Question: at which biaxial strain in the (001) plane does the density of NaNbO3 (Cmcm) reach 4.719 g/cm³, within 0.020 g/cm³? Calculations with PBEsol in VASP are used to answer it. Only the following settings can be checked: -4.5, -3, -1.5 and 0 %.

Starting at 0 % yields 4.624 g/cm³. So far the value is too low, and stretching a crystal usually lowers its density. On that basis -1.5 % is next. Outcome: 4.732 g/cm³.

The result meets the target (4.719 g/cm³) within tolerance. Search complete. For reference, interpolation gives about -1.32 % as the setting for exactly 4.719 g/cm³.